We want the strain along [001] under uniaxial stress at which Mg2CuGeO4 (Cm) has a volume per atom of 10.490 Å³. A tolerance of 0.009 Å³ is allowed. The runs use rev-vdW-DF2 in VASP. Only -1.5, -0.75, 0, +0.75 and +1.5 % can be used as settings.

The search begins at 0 %, where the value is 10.405 Å³.

The value so far is too low. Since stretching a crystal usually gives it more volume, the next setting is +1.5 %. It gives 10.495 Å³. This is within the tolerance. The search ends after two runs.